For NiPdGe2 (Pmn2_1), the biaxial strain in the (010) plane is sought at which the density equals 8.48 g/cm³ to within 0.01 g/cm³. The calculations use PBE in CP2K. The available settings are limited to -2.4, -1.6, -0.8 and 0 %, and no runs can be made at other values.

The initial run at 0 % gives a value of 8.34 g/cm³. As stretching a crystal usually lowers its density, and the present result is too low, the setting -0.8 % lies on the appropriate side. Its run gives 8.39 g/cm³. By a linear estimate from the last two runs, the target lies near -2.24 %. The closest available setting, -2.4 %, gives 8.48 g/cm³. This meets the target: at -2.4 %, the value is 8.48 g/cm³. In all, three runs were made.

The following table gives every run described so far, in order of execution.

| strain (%) | density (g/cm³) |
|---|---|
| 0 | 8.34 |
| -0.8 | 8.39 |
| -2.4 | 8.48 |